Finding the pressure at which the volume per atom of SiC (zinc blende) is 9.65 Å³, within 0.03 Å³, took several PBEsol+D3(BJ) calculations in GPAW 26.7.0, which I describe below. The settings open to us are 0, 5, 10 and 15 GPa, and no other values can be run.

I started at 0 GPa and got 10.22 Å³. Since the value was too high and pressure lowers the volume per atom, the sensible next step was 10 GPa. It gave 9.81 Å³.

A straight line through the last two runs reaches the target at about 13.9 GPa, and the nearest setting available is 15 GPa, which gave 9.64 Å³. Since this lies within the tolerance, the search was complete after three runs.

Below is the full list of those runs, kept in the order in which they were made.

\begin{tabular}{lr}
\hline
pressure (GPa) & volume per atom (Å³) \\
\hline
0 & 10.22 \\
10 & 9.81 \\
15 & 9.64 \\
\hline
\end{tabular}